## Finding the pressure that gives Cu2PBr (P-6m2) a target density

We search for the pressure that brings the density of Cu2PBr (P-6m2) to 5.43 g/cm³ ± 0.03 g/cm³. All runs use PBE+D3(BJ) in GPAW 26.7.0. The choice of setting is limited to 0, 2, 4 and 6 GPa.

A first calculation at 0 GPa yields 4.91 g/cm³. So far the value is too low. We know that pressure raises the density. The search therefore moves to 4 GPa and obtains 5.30 g/cm³. From a straight line through the last two points, the target lies at about 5.3 GPa. The run at 6 GPa gives 5.44 g/cm³. That is close enough to 5.43 g/cm³. No further runs are needed.